Screening crystals of space group Pmm2 that contain nitrogen for a given Young's modulus

Among 10 crystals of space group Pmm2 that contain nitrogen, which one has a Young's modulus of 95 GPa, within 20 GPa? PET-OMAD-S calculations in UPET 0.3.1 are run for one candidate at a time.

From earlier calculations, the candidates have the following values of volume per atom.

| candidate | volume per atom (Å³) |
|---|---|
| Ga4SbAs2N | 20.54 |
| Al4SbP2N | 18.75 |
| GaIn3Sb3N | 27.22 |
| TaWMo2N4 | 10.13 |
| GaInSbN | 20.94 |
| AlIn3Sb2N2 | 21.93 |
| Ta3VW2N6 | 10.14 |
| TaNbW2C2N2 | 10.50 |
| Al3Ga3P5N | 18.57 |
| TiRuMo2CN | 11.70 |

For crystals of space group Pmm2 that contain nitrogen, earlier results indicate that the Young's modulus is mostly lower where the volume per atom is larger. The search uses this to decide which candidate to try.

First candidate: AlIn3Sb2N2, with 30 GPa. The result is below the target. Ga4SbAs2N has a smaller volume per atom (20.54 Å³) and is tried next. It gives 91 GPa. That matches 95 GPa. Search done after two runs.